**Dependence of the band gap of HBr (Cmc2_1) on the biaxial strain in the (001) plane**

This section determines the biaxial strain in the (001) plane that brings the band gap of HBr (Cmc2_1) to 4.49 eV, to within 0.01 eV, using rev-vdW-DF2 as implemented in VASP 6.6.1. Calculations are available only at the settings -2.4, -1.2, 0, +1.2 and +2.4 %.

At +1.2 %, the first calculation yields 4.46 eV. A second point is needed, as the value is too low but one run cannot show which way to go. At -1.2 %, the result is 4.40 eV. From the last two runs, a linear estimate puts the target at roughly +2.4 %. At +2.4 %, the nearest setting available, the result is 4.49 eV. Since this value is within the tolerance of the target value, no further runs are needed.